An ionisation energy of 5.54 eV, within 0.05 eV, is the target of this search among 10 films that contain gallium. For each candidate, the ionisation energy is obtained from a separate HSE06 calculation in VASP 6.6.1. Prior to these calculations, all structures were relaxed with PBEsol.

Values of band gap from earlier calculations are given for each candidate in the following table.

```
candidate          crystal structure                    film  band gap (eV)
ScGaN2(11-20)                   P3m1                   8.4 Å           2.91
GdGaO3(11-20)                      –  7 Å, Ga at the surface           3.15
Ga5Sb3As2(100)                     –  8 Å, As at the surface           1.35
GaCuTeS(11-20)                   R3m                   4.0 Å           2.59
AlGaInAs3(11-20)                P3m1                   8.2 Å           1.73
Cs2Ga2Br3Cl3(110)               Fmm2                   7.5 Å           3.66
AlGaSbAs(11-20)                 P3m1                   4.2 Å           2.28
Al2Ga2InP5(100)                I-4m2                   3.9 Å           2.45
Al3GaSb4(11-20)                  R3m                   4.4 Å           1.94
Ga4InAs5(100)                    I-4                   4.6 Å           1.00
```

Among films that contain gallium, earlier results show that the ionisation energy is mostly higher where the band gap is larger. The candidates are chosen with this in mind.

A first calculation is made for GdGaO3(11-20), yielding 7.48 eV.

The last result exceeds the target. A candidate with a smaller band gap is therefore calculated: Ga4InAs5(100) (1.00 eV), which yields 5.03 eV.

From the last two results, a linear estimate points to a band gap of roughly 1.45 eV. Among those left, Ga5Sb3As2(100) is closest with 1.35 eV. It returns 5.08 eV.

This result is below the target, so a crystal with a larger band gap is taken next: AlGaInAs3(11-20), whose band gap is 1.73 eV. It gives 5.51 eV.

This crystal is therefore accepted as the one looked for, and the search is concluded.